The question is which of 15 crystals that contain gallium has a Young's modulus of 83.7 GPa, within 7.0 GPa. The Young's modulus is calculated with PET-MAD-S 1.6 in UPET, one candidate at a time. For each candidate, the mean nearest-neighbour distance is known from earlier calculations and appears in the following table.

```
candidate       structure  mean nearest-neighbour distance (Å)
GaBAsP               P3m1                                 2.15
Al3GaBi2SbP            Cm                                 2.53
Ga2Cu2Te3S             C2                                 2.41
Na2Ga3             I4/mmm                                 2.74
Al2GaSbAs2          I-4m2                                 2.51
Al2GaIn3As3N3          Cm                                 2.11
GaCu2BS4              I-4                                 2.08
AlGa3SbP3            Pmm2                                 2.41
GaIn3Sb2As2            Cm                                 2.60
GaB2P3              I-4m2                                 2.06
ScAlGa2N4              Pm                                 1.93
Ga5InP6                Cm                                 2.37
AlGa2Au3Te6            Cm                                 2.64
Al2Ga4As3P3            P1                                 2.39
Al5Ga2InSb2As6         Pm                                 2.49
```

Among crystals that contain gallium, a larger mean nearest-neighbour distance mostly goes with a lower Young's modulus, according to earlier results. The search uses this trend to pick the next candidate.

For Al2Ga4As3P3, the first candidate, the result is 109.0 GPa.

The next candidate, Al5Ga2InSb2As6, has a larger mean nearest-neighbour distance of 2.49 Å, chosen because the last result was too high. Its result is 87.2 GPa.

This crystal meets the target of 83.7 GPa, so the search ends after two runs.